Exercise: searching crystals of three elements for a wanted mean nearest-neighbour distance

The task is to find, among 9 crystals of three elements, a crystal whose mean nearest-neighbour distance is 2.545 Å. A deviation of 0.030 Å is allowed. The calculations use LDA in GPAW 26.7.0, one crystal after another. For every candidate we already know the mean atomic mass. The table gives it.

```
candidate          mean atomic mass (u)
BaNaP (P-62m)                     63.76
VMoGe4 (Cmmm)                     72.90
Al3BP4 (Cc)                       26.96
Ta3SiC2 (P-3m1)                   99.16
LaSc3P4 (Pm-3m)                   49.71
Al5BN6 (P3m1)                     19.15
In2PN (P-4m2)                     68.66
MgScAg2 (Heusler)                 71.25
Na3InO2 (Pmmm)                    35.96
```

Among crystals of three elements, a higher mean atomic mass mostly goes with a larger mean nearest-neighbour distance. This is known from earlier results, and it guides our choice. The search begins with MgScAg2, which gives 2.842 Å. This is too high. So we pick a crystal with a lower mean atomic mass: LaSc3P4, with 49.71 u. It gives 2.712 Å. Fit a straight line to the last two results. The target then lies at a mean atomic mass of roughly 22.04 u. So we take Al5BN6, whose mean atomic mass is 19.15 u. It gives 1.793 Å. The last two results define a straight line. On it, the target falls at a mean atomic mass of about 44.16 u. Na3InO2 comes closest, with 35.96 u, and gives 2.218 Å. Summary of the search. Lower bound on the mean atomic mass: 35.96 u. Upper bound: 49.71 u. Both bounds follow from the results so far and the search rule. Untried candidates in this range: none. Closest result: LaSc3P4, with 2.712 Å.